Question: what pressure gives ScS (rock salt) a Young's modulus of 163 GPa, within 1 GPa? The runs below use PBEsol as implemented in Quantum ESPRESSO. Runs are available at 0, 2.5, 5 and 7.5 GPa and at no other settings.

I start at 0 GPa and obtain 153 GPa. My first run used the setting at one end of the range, and its result came out too low. That leaves only settings on one side, so I ran 5 GPa next, which gives 172 GPa.

A linear estimate from the two latest runs gives about 2.6 GPa. The closest setting I can use is 2.5 GPa. It gives 163 GPa. This result lies within the tolerance of the target, and I stop after three runs.